# Biaxial strain in the (10-10) plane required for a target electronic permittivity in Ga2O3 (R-3c)

Calculations with PBEsol in the unnamed code determine the biaxial strain in the (10-10) plane at which Ga2O3 (R-3c) has an electronic permittivity of 4.34, to within 0.01. Runs are available only at -3.6, -2.4, -1.2 and 0 %.

The search begins at 0 %, with a result of 4.44. Run one sat at the edge of the available settings and came out too high. With one side left to search, -2.4 % is next. Result: 4.37.

A straight line through the last two runs reaches the target at about -3.4 %. The nearest available setting, -3.6 %, gives 4.35. The result lies within tolerance. Total: three runs.